To find the biaxial strain in the (001) plane at which SiO2 (rutile) had a density of 4.30 g/cm³, within 0.01 g/cm³, a series of PBE+D3(BJ) calculations was run in Quantum ESPRESSO 7.5. Runs were possible at -1.5, 0, +1.5 and +3 % and at no intermediate or further settings.

Starting at 0 %, the first result was 4.21 g/cm³. Because stretching a crystal usually lowers its density, and the value obtained so far was too low, the appropriate next setting was -1.5 %. It gave 4.30 g/cm³. Since this fell within the tolerance, the search stopped after two runs.